## Which biaxial strain in the (001) plane gives CaZnO2 (Pmmn) the wanted density

The question here is which biaxial strain in the (001) plane brings the density of CaZnO2 (Pmmn) to 5.09 g/cm³, within 0.02 g/cm³. I ran PBEsol in VASP 6.6.1 to find it. The available runs cover -2.4, -1.2, 0, +1.2 and +2.4 % and nothing in between.

I start at 0 % and get 4.93 g/cm³. At this point the value was too low, and it is known that stretching a crystal usually lowers its density. Following that, I tried -1.2 %, which gave 5.00 g/cm³. From a straight line through the last two runs I expect the target near -2.7 %, so I go to -2.4 %, the closest available. The result is 5.08 g/cm³. This lies close enough to the target of 5.09 g/cm³, and I stopped after three runs.

Each run discussed in this entry appears in the following table, in the order it was made.

| strain (%) | density (g/cm³) |
|---|---|
| 0 | 4.93 |
| -1.2 | 5.00 |
| -2.4 | 5.08 |